At which biaxial strain in the (100) plane does the density of Fe2Co3Ni (Cm) reach 8.341 g/cm³, within 0.008 g/cm³? Answered by EAM calculations in LAMMPS 22 Jul 2025. The settings are limited to 0, +0.75, +1.5 and +2.25 %.

Beginning at 0 %: 8.502 g/cm³.
The result so far is too high, and stretching a crystal usually lowers its density. +1.5 % is therefore next and gives 8.393 g/cm³.
A straight line through the last two results points to about +2.22 %. +2.25 % is the nearest setting and gives 8.339 g/cm³.
This lies within tolerance. No further runs are needed.